We seek, among 16 crystals of space group Cm, one whose band gap is 4.650 eV within 0.200 eV, calculating the band gap of one candidate at a time with HSE06 in VASP. Structural relaxation was done separately, with PBE.

The table gives the known mean atomic mass of each candidate.

```
candidate      mean atomic mass (u)
In2AsP                           84
Bi2Sb2Te3Se3                    128
ScGaO3                           33
AlGaSbAs                         73
GeSnSb2Te5                      119
Al4SbAsP2                        46
Al3Ga2As2P3                      46
Y2ScAlN4                         38
Zr4SN4O                          47
AlGa5AsN5                        43
YSc2AlIn2N6                      43
ScAlO3                           24
HfTi3O8                          38
Sc2AlGaO6                        28
Ba2SrTi4PbO12                    48
ScInO3                           42
```

Trend for crystals of space group Cm from earlier results: higher mean atomic mass, mostly smaller band gap. The candidates are chosen accordingly.

For Al4SbAsP2, the first candidate, the band gap is 1.486 eV.

Too low. Next candidate, lower in mean atomic mass: ScAlO3 (24 u), with 4.902 eV.

The last two results, joined by a straight line, place the target near a mean atomic mass of 26 u. Sc2AlGaO6, with 28 u, comes nearest and gives 4.538 eV.

The result matches the target 4.650 eV, so this is the crystal looked for. The search stops after three runs.